## Selecting from crystals of space group P-3m1 that contain iridium by maximum zone-centre phonon frequency without LO shift

The search covers 13 crystals of space group P-3m1 that contain iridium. For each candidate, UPET 0.3.1 calculates the maximum zone-centre phonon frequency without LO shift with PET-OMat-S. The target is 284 cm⁻¹, with a tolerance of 7 cm⁻¹.

The search uses the known mean atomic mass of each candidate, given below.

| candidate | mean atomic mass (u) |
|---|---|
| TlIr2Pb2 | 200.6 |
| TlIr2Si2 | 129.0 |
| Pd3Ir | 127.9 |
| Al6Co2NiIr3 | 76.3 |
| FeNi2Ir | 91.4 |
| Co3Ni2Ir | 81.1 |
| LiIrS2 | 65.8 |
| Co2IrSi6 | 53.2 |
| Al6Co3AgIr2 | 69.3 |
| CoIr2Ru3 | 124.4 |
| Ni3IrSi2 | 70.7 |
| Ni7IrSi4 | 59.6 |
| Co6Ir | 78.0 |

Among crystals of space group P-3m1 that contain iridium, a higher mean atomic mass mostly goes with a lower maximum zone-centre phonon frequency without LO shift. The search uses this to choose the next candidate.

The search starts with Pd3Ir. The result is 205 cm⁻¹. The value is too low. FeNi2Ir is calculated next, because its mean atomic mass of 91.4 u is lower. The result is 280 cm⁻¹. This crystal is the one that was looked for. The search ends here.